## Protocol: selecting one of the crystals of space group P2/m by its formation energy

Aim: a crystal among 12 crystals of space group P2/m with a formation energy of −1.450 eV/atom, within 0.070 eV/atom. Method: PBEsol in CP2K, one candidate at a time. Known values of the mean nearest-neighbour distance, from earlier calculations, for each candidate:

| candidate | mean nearest-neighbour distance (Å) |
|---|---|
| Nb3Ag | 2.70 |
| HfTiNb2N4 | 2.16 |
| Na3Cr3GeO8 | 2.04 |
| NiPdRu2Si8 | 2.39 |
| YSc2InN4 | 2.28 |
| Hf2GeSnO8 | 2.01 |
| TaNbSe5 | 2.44 |
| AuBiSe4 | 2.58 |
| PdPtTe2S2 | 2.49 |
| Ge2Sn4Te3Se3 | 2.98 |
| Al5Ni2Ru3 | 2.51 |
| AuBiS4 | 2.37 |

I guide the choice by a trend seen in earlier results for crystals of space group P2/m: those with a larger mean nearest-neighbour distance mostly have a higher formation energy.

I start with Nb3Ag. Its formation energy comes out as 0.147 eV/atom. With the result above the target, I go to a smaller mean nearest-neighbour distance and calculate HfTiNb2N4 (2.16 Å). It gives −1.649 eV/atom. Linear estimate from the last two results: the target at a mean nearest-neighbour distance near 2.22 Å. The closest remaining candidate is YSc2InN4, with 2.28 Å, and it yields −1.447 eV/atom. This is the crystal sought. The search is complete.